Task: find the pressure at which ZrTi2TaSi4 (Pmmm) has a lattice parameter a of 3.643 Å, give or take 0.003 Å. Each run uses PET-OMat-S in UPET 0.3.1. The available settings are 0, 2, 4, 6 and 8 GPa. No others can be run.

The first run is at 0 GPa. It gives 3.658 Å.
The result so far is too high. Physics gives a guide here: pressure usually shortens the lattice parameters. Following it, we choose 2 GPa and obtain 3.643 Å.
That lies within the tolerance. The search is complete after two runs.